Setting the mean nearest-neighbour distance of AgInTe2 (P-4m2) by varying the share of Te replaced by Se

Using PBEsol in the unnamed code, we search for the share of Te replaced by Se at which the mean nearest-neighbour distance of AgInTe2 (P-4m2) equals 2.624 Å, give or take 0.008 Å. Calculations are available only at 0, 25, 50, 75 and 100 %, so the answer has to be one of these settings.

The first run, at 25 %, gives 2.663 Å. Too high so far. Since one run alone does not show which way to go, a second one follows at 0 %, yielding 2.757 Å. We moved away from the target, so we reverse and run at 75 %. The result is 2.622 Å. This is within the tolerance, so the search ends here. For the record, interpolating between the runs gives about 72.6 % as the setting for exactly 2.624 Å.